Goal: find the thickness of a film with (11-20) faces at which the electron affinity of ScInS2 (P6_3/mmc) reaches 2.90 eV, within 0.01 eV. Calculated with AM05 in SIESTA. Note on geometry. Relaxed earlier with HSE06, a different method. The available settings are 3.7, 5.5, 7.3 and 9.2 Å. Nothing in between can be run.

At 3.7 Å the value is 3.32 eV. The first run used the setting at one end of the range. Its value was too high. Only settings on one side are left, so 7.3 Å is next. It gives 2.90 eV. This meets the target of 2.90 eV. Done after two runs.